## Screening of crystals that contain germanium for a chosen band gap

Which of 9 crystals that contain germanium has a band gap of 3.1 eV, within 0.1 eV? To answer this, the band gap was calculated for one candidate at a time with PBEsol+D3(BJ) in GPAW. Prior to computing the properties, each structure was relaxed with r2SCAN.

Each candidate's mean atomic mass, known before the search, is shown below.

| candidate | structure | mean atomic mass (u) |
|---|---|---|
| Si4GeSn3 | P3m1 | 68 |
| MgGeO3 | R32 | 29 |
| GeSn3O8 | Immm | 46 |
| Mg2CdGeO4 | Cm | 37 |
| ZnGeAs2 | I-42d | 72 |
| Li2AuGe | F-43m | 71 |
| SiGe3O8 | Cmmm | 31 |
| Li2MgGeSe4 | I-42m | 53 |
| Sr2AlGaGe2 | Pmm2 | 70 |

Among crystals that contain germanium, a higher mean atomic mass has mostly gone with a smaller band gap in earlier results, and the choice of candidates follows this trend. Calculation starts with Li2MgGeSe4, which gives 1.7 eV. Since the value is below the target, the next choice is MgGeO3, whose mean atomic mass is lower at 29 u. The result is 3.1 eV. Hence this crystal is the one being looked for, and no further candidates need to be examined.